Among 9 crystals that contain tellurium, I searched for one with an effective electron mass of 0.15 mₑ, within 0.01 mₑ. The calculations used SG4 in VASP 6.6.1, one candidate per run. From earlier calculations we have the band gap for each candidate:

| candidate | band gap (eV) |
|---|---|
| ZnTe (P6_422) | 0.52 |
| AlAgTe2 (P-4m2) | 0.61 |
| NaAl2AgTe4 (I-4) | 1.47 |
| MgCd4Te5 (R3m) | 0.93 |
| Bi2TeO6 (Cmce) | 1.36 |
| MgZnCd2Te4 (Amm2) | 1.02 |
| Ga2TeSeS (Cc) | 1.70 |
| Zn2GaAgTe4 (I-42m) | 0.79 |
| ZnTe (zinc blende) | 1.30 |

For crystals that contain tellurium, earlier results link the two properties. Those with a larger band gap mostly have a larger effective electron mass. I picked candidates on that basis.

1. MgZnCd2Te4 came first. Its effective electron mass is 0.09 mₑ.
2. Too low, so I picked ZnTe (zinc blende), whose band gap is larger at 1.30 eV. Its result is 0.09 mₑ.
3. The result is below the target. I moved to a crystal with a larger band gap, NaAl2AgTe4 with 1.47 eV. It comes out at 0.15 mₑ.

So this is the crystal that meets 0.15 mₑ.